Using PBEsol in VASP, we look for the pressure that brings the density of RuWO5 (I4mm) to 5.279 g/cm³, within 0.010 g/cm³. What we have to work with is a fixed set of settings, namely 0, 1.5, 3 and 6 GPa.

First we try 0 GPa. That gives 5.134 g/cm³. What we have so far is too low. Physics helps here: pressure raises the density. Following that, the next setting is 1.5 GPa, and it gives 5.204 g/cm³. From the last two runs, a straight line suggests about 3.1 GPa. So 3 GPa is next, being the nearest we have, and it comes out at 5.273 g/cm³. That is close enough, and with three runs made the search is finished.